The task is to find the pressure at which the mean nearest-neighbour distance of AlCuF4 (P-43m) reaches 1.7479 Å, within 0.0010 Å. This is determined by calculations with r2SCAN in GPAW 26.7.0. Calculations are available only at the following settings: 0, 2, 4 and 6 GPa.

The search starts at 0 GPa, with a result of 1.7585 Å.

Given that the present value is too high and that pressure usually brings the atoms closer together, the appropriate next setting is 2 GPa. It gives 1.7482 Å. This meets the target of 1.7479 Å within the tolerance, and the search stops here.